For GeSn3O8 (C2/m), which strain along [100] under uniaxial stress gives a band gap of 0.610 eV, to within 0.010 eV? Calculations with PBE, run in VASP 6.6.1, will tell us. Calculations are possible at -4.5, -3, -1.5 and 0 %, but not at any setting in between.

At -3 %, the first calculation gives 0.747 eV. Since the value is too high and one run cannot indicate the direction, we try 0 % next. This gives 0.610 eV. The target of 0.610 eV is met within the tolerance, and the search ends here.